## Searching crystals of three elements for a given minimum direct gap

One of 12 crystals of three elements is to be found whose minimum direct gap is 4.9 eV, to within 0.1 eV. LDA calculations in VASP treat one candidate at a time. Before these calculations, each structure was relaxed with PBEsol. Known beforehand is the mean atomic mass of every candidate:

```
candidate  structure  mean atomic mass (u)
SiGeO4       P-42_1m                  27.5
ZnSnO3           R32                  46.4
ScGaN2         P-4m2                  35.7
AlInP2           R3m                  50.9
WSnO5           I4mm                  54.6
Ge3Sn3N8          R3                  49.0
Sc4GaN5         R-3m                  32.0
Si3GeO8         Immm                  23.7
AlPS4            I-4                  31.0
Sc4InN5         I4/m                  36.5
Al2CS            R3m                  24.5
Mg2SiO4       spinel                  20.1
```

In earlier results for crystals of three elements, mean atomic masses and minimum direct gaps mostly move in opposite directions. A higher mean atomic mass thus suggests a smaller minimum direct gap. The first candidate is SiGeO4. Its minimum direct gap comes out as 2.8 eV. The result is below the target. A lower mean atomic mass is needed, so Mg2SiO4 (20.1 u) comes next and gives 4.9 eV. With 4.9 eV, Mg2SiO4 meets the target. The search took two runs.